This section records a search for the strain along [111] under uniaxial stress at which the mean nearest-neighbour distance of AlGa3Sb4 (P-43m) equals 2.697 Å to within 0.001 Å. All runs used PBE in VASP. My runs can be set up at -2.4, -1.2, 0, +1.2 and +2.4 % and nowhere else.

I started at 0 %, which gives 2.692 Å.

The current value is too low. From physics, stretching a crystal usually moves its atoms apart. The next setting is therefore +1.2 %, and there the value is 2.697 Å. The run at +1.2 % gives 2.697 Å and meets the target of 2.697 Å, after two runs.